## Which of the crystals of space group P4/nmm has the wanted Grüneisen parameter?

Here it is shown how one of 15 crystals of space group P4/nmm can be found with a Grüneisen parameter within 0.040 of 0.724. Each calculation is made with PBEsol in VASP and covers a single candidate. For each candidate, the bulk modulus has been calculated before. The values are as follows.

```
candidate  bulk modulus (GPa)
HfSiO                  190.77
KCdSb                   24.82
YAgSb2                  75.58
PbIF                    20.68
NaZnP                   49.41
BaAgTeF                 48.92
RuWN                   359.83
LiBeAs                  56.55
HfAu                   158.83
LiBeSb                  42.54
HfAg                   133.39
LiBeP                   64.69
KCdAs                   29.67
KLiSe                   26.22
ZrSiO                  186.34
```

The choice of candidates can be guided by earlier results for crystals of space group P4/nmm. In those, the Grüneisen parameter was mostly larger when the bulk modulus was higher.

1. To begin with, the Grüneisen parameter of HfAg is calculated. It is 1.765.
2. This result is too high, so a crystal with a lower bulk modulus is chosen next: PbIF, whose bulk modulus is 20.68 GPa. It gives 0.726.

With this crystal the target is reached, so no further candidates need to be calculated.